Setting the lattice parameter a of PbTe (rock salt) through the pressure

At which pressure does the lattice parameter a of PbTe (rock salt) reach 6.382 Å, within 0.004 Å? We answer this with PBEsol calculations in GPAW. The choice of setting is limited to 0, 0.5, 1 and 2 GPa.

We start at 2 GPa. The result is 6.343 Å. The last result is too low, and pressure usually shortens the lattice parameters. The next setting is 0.5 GPa. It yields 6.406 Å. A linear estimate from the last two runs puts the target near 1.07 GPa. We run at 1 GPa, the closest setting, and get 6.384 Å. That is close enough to 6.382 Å. No further runs are needed.